Which of the crystals that contain carbon has the density we want?

Which of 11 crystals that contain carbon has a density of 5.2 g/cm³, within 0.2 g/cm³? I calculate the density with rev-vdW-DF2 in VASP, one candidate at a time. For each candidate I already have the mean atomic mass, shown in the table below.

```
candidate,structure,mean atomic mass (u)
Si7Ge3C4,R3m,33.0
Ge2PbC3,P3m1,64.7
HfSnPbC,R3m,129.1
Si4GeSnC4,R3m,35.2
Si2GeC,Pmm2,35.2
BeHg2SiC2,P-6m2,77.0
Nb2Si3Sn2C3,P3m1,54.4
Si8GeC7,P3m1,23.8
NbSi3SnC3,P3m1,41.5
NbSnPbC,P3m1,107.7
TiSiC2,P-6m2,25.0
```

Among crystals that contain carbon, earlier results show that a higher mean atomic mass mostly comes with a higher density. So I use the mean atomic mass to decide which candidate to try.

1. I begin the search with Nb2Si3Sn2C3 and obtain 5.8 g/cm³.
2. I need a lower value, so I go to a crystal with a lower mean atomic mass. For NbSi3SnC3, with 41.5 u, I get 5.1 g/cm³.

This is the crystal I was after, which ends the search.